### Search among films that contain aluminium for a target ionisation energy

Which of 14 films that contain aluminium has an ionisation energy of 5.51 eV within 0.07 eV? Candidates are calculated one after the other with LDA in SIESTA 5.4.2. Structures were taken from a prior relaxation with PBE.

Values of band gap for each candidate, from earlier calculations, are listed below.

```
candidate         crystal structure    film  band gap (eV)
Al2O3(0001)                    R-3c  10.9 Å           4.81
Al2InN3(11-20)                 P3m1   6.5 Å           1.26
HfAl2PbO6(11-20)              P-3m1   5.2 Å           1.99
InAlN2(11-20)                  P3m1   8.3 Å           0.96
Al5As2P3(11-20)                 R3m   4.0 Å           2.13
Al2InP2N(11-20)                P3m1   5.6 Å           0.57
AlGaAsN(11-20)                  R3m   7.1 Å           0.78
TaAlO4(110)                    C2/m   3.6 Å           4.01
AlGaInP3(11-20)                P3m1   6.0 Å           0.59
GaAlAs2(100)                  P-4m2  18.3 Å           0.93
Al2PN(11-20)                   P3m1   3.5 Å           2.56
Li2AlGaO4(010)                 C2/m   4.3 Å           1.87
AlAs(110)               zinc blende  18.2 Å           0.95
AlGa2As3(11-20)                P3m1   6.1 Å           0.34
```

The selection uses a trend from earlier results for films that contain aluminium: where the band gap is larger, the ionisation energy is mostly higher.

The search starts with AlGa2As3(11-20), which gives 5.26 eV. The result falls short of the target. The next candidate has a larger band gap: AlGaAsN(11-20) (0.78 eV), which gives 4.98 eV. The result for AlGaAsN(11-20) does not follow the trend in band gap. The search is continued with this in mind. Since the value is below the target, Li2AlGaO4(010) is chosen next for its larger band gap of 1.87 eV. It yields 5.64 eV. The result exceeds the target. The next candidate has a smaller band gap: Al2InN3(11-20) (1.26 eV), which gives 5.57 eV. This is the required crystal. The search is complete after four runs.